We sought to identify which of 9 crystals of space group Cm has a maximum atomic spin moment of 4.1 μB, to within 0.1 μB, by calculating the maximum atomic spin moment of one candidate at a time with PBEsol in GPAW. Prior calculations have established the volume per atom of all the candidates, and we summarise them as follows.

| candidate | volume per atom (Å³) |
|---|---|
| MnCdSe2 | 25.70 |
| MnCo2NiB2 | 8.58 |
| Co2WSnO7 | 13.32 |
| Co2WSiO7 | 11.93 |
| NbVO4 | 12.45 |
| NaLiMn3Te4 | 27.39 |
| InCo2Cu | 13.03 |
| MnZnS2 | 19.53 |
| Co2CuPt | 12.05 |

In previous work on crystals of space group Cm, crystals with a larger volume per atom were found for the most part to have a larger maximum atomic spin moment. This observation informed the order in which candidates were examined.

The first candidate, MnZnS2, gave a maximum atomic spin moment of 3.9 μB. To raise the value, a candidate with a larger volume per atom was selected. MnCdSe2, with 25.70 Å³, gave 4.0 μB. As the value lies within the tolerance, this is the crystal sought, found after two runs.